Our goal here: a transverse strain of -0.59 % for Ga2O3 (C2/m), within 0.08 %, by choosing the right strain along [010] under uniaxial stress. All runs are done with PBEsol in the unnamed plane-wave code. The available settings are -3, -1.5, +1.5 and +3 %. Nothing in between can be computed.

Starting at +1.5 %, we obtain -0.42 %.

We know that a crystal that is stretched in one direction usually shrinks across it. With the current value too high, that points towards +3 %, and the run there gives -0.82 %. Between +1.5 % and +3 % there is no further setting to try, and neither of them lands within the tolerance of the target. Of the two, +1.5 % comes closest with -0.42 %. If we draw a straight line between the results, -0.59 % is reached at about +2.1 %.